Using GLLB-SC in GPAW 26.7.0, we calculate the minimum direct gap of 12 crystals of space group P3m1 one by one until one reaches 2.51 eV within 0.10 eV. The structures come from a prior relaxation with LDA.

The known mean atomic mass of all candidates appears in the table below.

| candidate | mean atomic mass (u) |
|---|---|
| MgCd3O4 | 53.19 |
| Al2AsP | 39.96 |
| HfSiC2 | 57.65 |
| LiBSe2 | 43.92 |
| Ga3AsP2 | 57.67 |
| In2AsP | 83.88 |
| Ga2AsP | 61.34 |
| Cd2SeS | 83.96 |
| Zn3TeS2 | 64.64 |
| AlGa2P3 | 43.23 |
| Zn4SeS3 | 54.58 |
| Ge3TeSeS | 76.09 |

Among crystals of space group P3m1, a higher mean atomic mass mostly goes with a smaller minimum direct gap, according to earlier results. The search uses this to pick the next candidate.

Our first calculation, on Ga3AsP2, returns 2.33 eV.

The result falls short of the target. We therefore pick Zn4SeS3, whose mean atomic mass is lower at 54.58 u, and obtain 3.11 eV.

From a linear estimate, the target lies at a mean atomic mass of about 56.96 u. Among the candidates left, HfSiC2 is closest with 57.65 u, giving 2.45 eV.

The search therefore ends with this crystal after three runs.